Finding the thickness of a film with (001) faces that gives BeAu (P2_13) the wanted density of states near the Fermi level

We want to find the thickness of a film with (001) faces at which BeAu (P2_13) has a density of states near the Fermi level of 0.21 states/eV per atom, give or take 0.01 states/eV per atom. To find it, we run PBEsol in GPAW. We can only run the calculation at a fixed set of settings, namely 4.7, 7, 9.3 and 11.6 Å.

The first run, at 4.7 Å, gives 0.38 states/eV per atom. So the opening run was at the edge of the range, and it gave too high a value. There is no room to go further out, which means every remaining candidate is on one side. We take 7 Å next and get 0.31 states/eV per atom. We moved in the right direction but fell short, so the next run is further on, at 9.3 Å, giving 0.26 states/eV per atom. Right direction, not far enough. So we continue to 11.6 Å and get 0.21 states/eV per atom. That is within the tolerance, so the search ends here, after four runs.